The aim is to find which of 16 crystals of space group P3m1 that contain nitrogen has an effective hole mass of 1.647 mₑ, within 0.050 mₑ. The effective hole mass is calculated with PBE in the unnamed code, one candidate at a time. Each candidate's band gap, as obtained in earlier calculations, is given in the table.

| candidate | band gap (eV) |
|---|---|
| Y2GaN3 | 0.6 |
| Sc2Al3InN6 | 1.6 |
| YScAlN3 | 0.4 |
| ScGa5N6 | 1.9 |
| Al3GaIn2N6 | 1.0 |
| Al3InN4 | 1.3 |
| Sc2Al3BN6 | 2.5 |
| Ga5InN6 | 0.7 |
| Ga3InN4 | 0.6 |
| Ga5In3N8 | 0.3 |
| YAl3In2N6 | 1.2 |
| ScAl3Ga2N6 | 2.8 |
| YGa5N6 | 1.5 |
| AlBAsN | 0.4 |
| YAlGaN3 | 1.1 |
| Al2Ga3InN6 | 1.0 |

Among crystals of space group P3m1 that contain nitrogen, a larger band gap has mostly gone with a larger effective hole mass in earlier results. The search uses this as a guide. We start with Al3InN4, which gives 0.710 mₑ. The value is below the target. A candidate with a larger band gap, Sc2Al3BN6 at 2.5 eV, gives 1.654 mₑ. The result meets the target of 1.647 mₑ within tolerance, and the search ends with this crystal after two runs.